**Which biaxial strain in the (001) plane brings WMoS4 (Pm) to the target band gap?**

At which biaxial strain in the (001) plane does the band gap of WMoS4 (Pm) come to 1.157 eV, within 0.007 eV? We answer this with G0W0@PBEsol calculations in VASP. For the structures, we relied on a prior relaxation with PBE+D3(BJ). We can only run the calculation at 0, +0.75, +1.5 and +2.25 %.

To begin with, we calculate at 0 % and get 1.203 eV. A first run at the outermost setting gave a value that was too high. The only way to go from there is toward the other end, so we tried +0.75 % next and got 1.194 eV. The direction was right, the distance too short. A run further along at +1.5 % gives 1.154 eV. With that, the result is within the tolerance and the search is done.